The goal is a crystal with a band gap of 0.5 eV. A deviation of up to 0.1 eV is accepted. There are 10 crystals that contain antimony to choose from. We calculate them one by one with PBE+D3(BJ) in GPAW 26.7.0. The following table lists the formation energy of the candidates. All values come from earlier calculations.

| candidate | structure | formation energy (eV/atom) |
|---|---|---|
| BiSbI6 | R-3 | −0.74 |
| Ga3SbP2 | P3m1 | −0.23 |
| Al3B3Sb2N4 | Amm2 | −0.06 |
| SbSeI | Pnma | −0.48 |
| Sb2AsPS6 | Cm | −0.26 |
| TaSbCl8 | P2 | −1.26 |
| Al2SbBr | Cm | −0.17 |
| Bi4SbAs3Te6Se6 | Pm | −0.21 |
| Sb4Se3S3 | Pmc2_1 | −0.33 |
| InBi2SbTe6 | Cm | −0.20 |

For crystals that contain antimony, a higher formation energy mostly goes with a smaller band gap. The search uses this trend to pick candidates.

The first candidate is BiSbI6. Its band gap comes out at 2.1 eV. The result is too high. We turn to a higher formation energy and choose Al3B3Sb2N4 (−0.06 eV/atom). It yields 0.0 eV. Too low. The next candidate should have a lower formation energy. Sb2AsPS6, at −0.26 eV/atom, gives 1.2 eV. The last two results suggest, on a straight line, a formation energy of about −0.14 eV/atom. So Al2SbBr comes next, with −0.17 eV/atom. It gives 0.4 eV. This crystal meets the target of 0.5 eV. No more candidates need testing.